Goal: an in-plane stress of 3.4 GPa for ZrHf2Ti2N5 (Imm2), within 0.8 GPa, set by biaxial strain in the (100) plane. All runs are MACE-MPA-0 calculations in MACE. The answer must come from runs at -1.6, -0.8, +0.8 and +1.6 %, since these are the only settings that can be computed.

The search begins at -1.6 %, with a result of -7.9 GPa.

The current value is too low, and more stretching needs more tensile stress. The search therefore moves to -0.8 %. The result there is -3.8 GPa.

A linear estimate from the last two runs puts the target at about +0.60 %. The run at +0.8 %, the closest setting, gives 3.6 GPa.

That meets the target within the tolerance. The search stops here after three runs.